Calculations with PBEsol in CP2K, done one candidate at a time, were used to find which of 8 crystals that contain tin has an effective electron mass of 0.164 mₑ, within 0.005 mₑ. All calculations use structures relaxed previously with HSE06.

Earlier calculations give the following band gaps for the candidates:

\begin{tabular}{lr}
\hline
candidate & band gap (eV) \\
\hline
Si3Sn3N8 (Imm2) & 1.67 \\
Zn2GeSnO6 (R3) & 1.83 \\
Zn2SiSnO6 (R3) & 2.37 \\
Ge3Sn3N8 (Imm2) & 0.70 \\
Si2GeSn3N8 (Cm) & 1.28 \\
SiGe2Sn3N8 (Cm) & 0.89 \\
Ba2Sn3O8 (C2/m) & 2.17 \\
Cd4SiSnO8 (P2/m) & 0.55 \\
\hline
\end{tabular}

In crystals that contain tin, the band gap and effective electron mass have mostly moved together in earlier results: a larger band gap, a larger effective electron mass. That is used to pick the next candidate.

Starting with Ba2Sn3O8, the effective electron mass comes out as 0.342 mₑ.

Above target, so the next candidate has a smaller band gap: Cd4SiSnO8 at 0.55 eV. It gives 0.152 mₑ.

From a straight-line estimate the target should lie at a band gap of about 0.65 eV. Next is Ge3Sn3N8 (0.70 eV), giving 0.132 mₑ.

Ge3Sn3N8 goes the wrong way relative to the trend. Band gap alone does not decide the outcome. Since the value is too low, a larger band gap is needed. SiGe2Sn3N8, with 0.89 eV, gives 0.164 mₑ.

This crystal meets the target within the tolerance. Total: four runs.